## A target mean nearest-neighbour distance among crystals of two elements

Which of 11 crystals of two elements has a mean nearest-neighbour distance of 1.96 Å, within 0.04 Å? Candidates are calculated one at a time, using PET-OMAD-S+D3(BJ) in UPET. For every candidate, the mean atomic mass is already known:

| candidate | mean atomic mass (u) |
|---|---|
| PbO2 (Pbcn) | 80 |
| SiC (zinc blende) | 20 |
| SrS (rock salt) | 60 |
| BaCl2 (CdI2 type) | 69 |
| ZnO (zinc blende) | 41 |
| ZnSe (wurtzite) | 72 |
| AgBr (wurtzite) | 94 |
| GeC (zinc blende) | 42 |
| CuP2 (P2_1/c) | 42 |
| LiBr (wurtzite) | 43 |
| SnC (zinc blende) | 65 |

Among crystals of two elements, a higher mean atomic mass mostly goes with a larger mean nearest-neighbour distance. Earlier results show this. The choice of candidate follows it.

Candidate one is AgBr. Result: 2.62 Å.

The result is too high. Next is SrS, with a lower mean atomic mass (60 u). It gives 2.95 Å.

SrS breaks the rule of thumb. Its result lies further from the target. So the mean atomic mass is not all that counts. Since the value is too high, we look for a lower mean atomic mass. SiC has 20 u, and its result is 1.88 Å.

The value lies below the target. A candidate with a higher mean atomic mass is needed. ZnO, at 41 u, gives 1.96 Å.

The result matches 1.96 Å. This crystal is the answer.